**The biaxial strain in the (0001) plane at which LaCuO2 (R-3m) reaches a chosen mean nearest-neighbour distance**

At which biaxial strain in the (0001) plane does the mean nearest-neighbour distance of LaCuO2 (R-3m) reach 1.963 Å, within 0.001 Å? Calculations with r2SCAN in the unnamed plane-wave code answer this. Runs are possible at -2.4, -1.2, 0, +1.2 and +2.4 % and at no other setting.

The first run, at 0 %, gives 1.958 Å.

The value so far is too low. Since stretching a crystal usually moves its atoms apart, the next setting to try is +2.4 %, which gives 1.963 Å. Since this value lies within the tolerance, no further run is needed.